We searched 8 films with (11-20) faces that contain sulfur for an ionisation energy of 7.1 eV (tolerance 0.1 eV), calculating one candidate after another with PBE0@PBE in GPAW 26.7.0. Relaxation of the structures had been done with PBEsol ahead of these runs.

From earlier calculations, the candidates have the following band gaps:

| candidate | crystal structure | film | band gap (eV) |
|---|---|---|---|
| BaHfS3(11-20) | P3m1 | 8.9 Å | 3.471 |
| K2SBr2O5(11-20) | – | 12 Å, S at the surface | 5.148 |
| ZnCdSeS(11-20) | R3m | 8.1 Å | 3.471 |
| Zn2TeS(11-20) | R3m | 8.1 Å | 3.520 |
| Zn2SeS(11-20) | R3m | 3.9 Å | 4.437 |
| BaAg2S2(11-20) | P-3m1 | 8.6 Å | 2.865 |
| Be2CdHgS4(11-20) | P3m1 | 9.3 Å | 3.274 |
| Sr2SO(11-20) | R-3m | 3.9 Å | 3.967 |

Going by earlier results for films with (11-20) faces that contain sulfur, candidates with a larger band gap should mostly have a higher ionisation energy, so the choice is made on that basis.

The search starts with Zn2TeS(11-20), giving 6.4 eV. Too low. A larger band gap should help, so Zn2SeS(11-20) (4.437 eV) comes next, giving 7.1 eV. This meets the target of 7.1 eV, so it is the crystal in question.